Among 11 crystals with the rock-salt structure, we are looking for an effective electron mass of 0.281 mₑ, within 0.009 mₑ, calculating one candidate after another with PBEsol in SIESTA.

For each candidate, the band gap is known from calculations done before. The values are:

| candidate | band gap (eV) |
|---|---|
| SrTe | 1.916 |
| NaI | 3.818 |
| CsF | 5.512 |
| BaTe | 1.922 |
| LiF | 8.859 |
| NaF | 6.120 |
| LiI | 4.314 |
| CsBr | 4.491 |
| KBr | 4.516 |
| RbBr | 4.349 |
| LiCl | 6.400 |

Among crystals with the rock-salt structure, a larger band gap has mostly gone with a larger effective electron mass in earlier results, so that is our guide here.

Our first calculation, for CsBr, gives 0.350 mₑ. That is too high, so we moved to a crystal with a smaller band gap: NaI, at 3.818 eV. It gives 0.276 mₑ. With that, we have found the crystal we wanted, and no further candidates need checking.